Calculations with optB88-vdW in SIESTA were used to find the thickness of a film with (11-20) faces that brings the minimum direct gap of GaP (wurtzite) to 1.77 eV within 0.01 eV. Prior to these calculations, the crystal structures were relaxed with PBEsol. Calculations are available only at 3.8, 7.7, 11.5 and 15.3 Å.

The first run, at 15.3 Å, gives 1.70 eV. An end setting was used first and its value is too low. Only one side is left to search, and 7.7 Å comes next, with 1.91 eV. Since the results at 7.7 Å and 15.3 Å bracket the target, 11.5 Å was chosen next. It gives 1.78 eV. The deviation from the target of 1.77 eV is within the tolerance, and the search ends after three runs.